Using HSE06 in VASP, we will calculate the ionisation energy of 8 films with (11-20) faces one by one until we find one at 6.054 eV, allowing a deviation of 0.040 eV. As a preparation step, all crystal structures were relaxed with PBEsol.

Since the band gap of each candidate was calculated earlier, we can list it right away:

| candidate | crystal structure | film | band gap (eV) |
|---|---|---|---|
| AlGa2As3(11-20) | P3m1 | 10.1 Å | 1.4 |
| Ge2TeS(11-20) | R3m | 4.0 Å | 1.4 |
| NaS(11-20) | P6_3/mmc | 8.9 Å | 2.6 |
| TiSiC2(11-20) | R3m | 4.8 Å | 0.8 |
| ScInN2(11-20) | P3m1 | 7.1 Å | 2.3 |
| In20As3P15N2(11-20) | – | 10 Å, N at the surface | 1.5 |
| CdTe(11-20) | wurtzite | 4.6 Å | 3.1 |
| SrCaAl4Si4(11-20) | – | 8 Å, Sr at the surface | 0.7 |

Among films with (11-20) faces, those with a larger band gap have mostly shown a higher ionisation energy in earlier results. That rule guides the choice here. First on the list is In20As3P15N2(11-20), which gives an ionisation energy of 5.475 eV. Because the result is too low, we choose NaS(11-20), whose band gap of 2.6 eV is larger. Its result is 4.605 eV. The result for NaS(11-20) moved away from the target, against the rule of thumb. So band gap is not all that counts, and the search continues. Because the result is too low, we choose CdTe(11-20), whose band gap of 3.1 eV is larger. Its result is 6.028 eV. This crystal matches the target, which ends the search after three runs.